We have been working through 11 films that contain arsenic to find one with an ionisation energy of 5.40 eV, within 0.03 eV, by calculating the ionisation energy of each candidate in turn with vdW-DF-C09 in SIESTA 5.4.2. Structural relaxation had already been carried out with PBEsol before these values were calculated. For each of the candidates, the band gap is available from previous calculations, as shown below.

| candidate | crystal structure | film | band gap (eV) |
|---|---|---|---|
| GaIn2AsP2(010) | Imm2 | 18.4 Å | 0.878 |
| Ga3AsP2(100) | I-4m2 | 7.8 Å | 1.046 |
| AlGa3AsP3(11-20) | R3m | 9.7 Å | 0.852 |
| InBAsP(11-20) | P3m1 | 7.4 Å | 0.775 |
| GaAs(11-20) | wurtzite | 6.0 Å | 0.862 |
| AlGa2SbAs2(100) | Pmn2_1 | 4.1 Å | 1.552 |
| Ga2AsP(110) | – | 8 Å, As at the surface | 0.978 |
| Al3Ga2AsP4(11-20) | R3m | 7.8 Å | 1.188 |
| Li6SbAs(10-10) | R-3m | 6.5 Å | 0.546 |
| GaIn2As3(010) | Cc | 19.0 Å | 0.522 |
| ZnSiBiAs(11-20) | R3m | 8.3 Å | 0.265 |

For films that contain arsenic, previous results indicate that the ionisation energy tends to be higher where the band gap is larger, and the choice of the next candidate followed this trend.

For AlGa3AsP3(11-20), the first candidate, the ionisation energy turned out to be 5.22 eV. The result was too low. We therefore chose a candidate with a larger band gap, Ga2AsP(110) with 0.978 eV, and obtained 5.00 eV. Contrary to the trend we had relied on, Ga2AsP(110) moved the result away from the target, which tells us that more than the band gap is at work. We went on with the search. As that fell short of the target, Al3Ga2AsP4(11-20) followed, a crystal with a larger band gap (1.188 eV), and it gave 5.41 eV. This is the crystal that was sought, so the search ended here after three runs.